12 films that contain iron are candidates. Target surface energy: 2.25 J/m², within 0.03 J/m². Each is calculated in turn with EAM in LAMMPS.

The mean nearest-neighbour distance of each candidate is known from earlier calculations.

```
candidate     crystal structure    film  mean nearest-neighbour distance (Å)
FeCo4(100)                 C2/m   3.6 Å                                 2.43
Fe2CoPd(110)             P4/mmm   3.9 Å                                 2.46
FeNi6(100)                 C2/m  12.4 Å                                 2.47
FePt(110)                P4/mmm  11.4 Å                                 2.59
FeNi3(100)                 Pmmn   8.1 Å                                 2.43
FePd(11-20)                R-3m   8.2 Å                                 2.58
TiFe2Mo(110)             P4/mmm   6.3 Å                                 2.58
FeCo2Pt(110)               Pmmm   6.3 Å                                 2.50
FeCoPt2(110)               Pmmm   8.8 Å                                 2.56
FeNi(100)                P4/nmm   6.1 Å                                 2.41
FeCu4(10-11)               R-3m   4.4 Å                                 2.42
Fe3Ni(111)           Cu3Au type   4.0 Å                                 2.44
```

Earlier results for films that contain iron show that those with a larger mean nearest-neighbour distance mostly have a higher surface energy. This guides the choice.

The first candidate, Fe2CoPd(110), gives 1.76 J/m².

The value lies below the target, and a candidate with a larger mean nearest-neighbour distance is taken: FeCoPt2(110) (2.56 Å), which gives 2.46 J/m².

The result is too high, so FeCo2Pt(110) follows, its mean nearest-neighbour distance smaller at 2.50 Å. Result 2.25 J/m².

That meets the target. The search ends with this crystal after three runs.